**Search among crystals of space group P3m1 for a target density**

Which of 8 crystals of space group P3m1 has a density of 3.1 g/cm³, within 0.2 g/cm³? Density is calculated for one candidate at a time with PBE in the unnamed plane-wave code. The candidates and their known mean atomic mass:

| candidate | mean atomic mass (u) |
|---|---|
| ZnPbS2 | 84.17 |
| Zn5CdO6 | 44.61 |
| Al2B2AsPN2 | 26.19 |
| TaCr2MoCN3 | 54.37 |
| ZrW2N3 | 83.49 |
| ZnHgSeS | 94.25 |
| CoPtRuSi6 | 58.18 |
| Al2BN3 | 17.80 |

For crystals of space group P3m1, earlier results indicate that the density is mostly higher where the mean atomic mass is higher. Candidates are selected accordingly. The search starts with ZnHgSeS, which gives 6.2 g/cm³. Since the value is above the target, CoPtRuSi6 is chosen for its lower mean atomic mass (58.18 u). Result: 6.6 g/cm³. With CoPtRuSi6, the search moved away from the target, showing that mean atomic mass is not all that counts. Since the value is above the target, Al2B2AsPN2 is chosen for its lower mean atomic mass (26.19 u). Result: 3.6 g/cm³. Linear estimate from the last two results: mean atomic mass ≈ 20.86 u. Nearest remaining candidate: Al2BN3 (17.80 u), result 3.2 g/cm³. With 3.2 g/cm³, Al2BN3 meets the target of 3.1 g/cm³ after four runs.